# Identification of a crystal with a specified shear modulus among crystals of two elements

Among 15 crystals of two elements, a crystal with a shear modulus of 18.63 GPa ± 4.00 GPa is sought. Candidates are calculated one after another using SIESTA at the PBEsol level. The table below lists the formation energy of the candidates, as determined in earlier calculations.

| candidate | formation energy (eV/atom) |
|---|---|
| Cu3Pt (Cu3Au type) | -0.1285 |
| PdPt3 (Cu3Au type) | -0.0236 |
| ZnAu3 (R-3m) | -0.0912 |
| ZnAu (CsCl type) | -0.2662 |
| CdAs2 (I4_122) | -0.0244 |
| NaTl3 (Cu3Au type) | -0.0845 |
| RuSi (CsCl type) | -0.7016 |
| ZnIn2 (fluorite) | 0.0716 |
| YPd3 (Cu3Au type) | -0.8795 |
| NbP (WC type) | -1.0977 |
| ScN (P6_3/mmc) | -2.1930 |
| TaW (CsCl type) | -0.1009 |
| Ta2S5 (Cmmm) | -0.7353 |
| HfSe (NiAs type) | -1.1830 |
| Mg3Pd (Cu3Au type) | -0.3371 |

Earlier results for crystals of two elements show that those with a higher formation energy mostly have a lower shear modulus. This is used to guide the choice of candidates.

1. A first calculation for RuSi gave a shear modulus of 122.70 GPa.
2. To bring the value down, the search moved to a higher formation energy: ZnIn2, with 0.0716 eV/atom, gave 16.30 GPa.

The value falls within the tolerance, so the search was stopped at this crystal.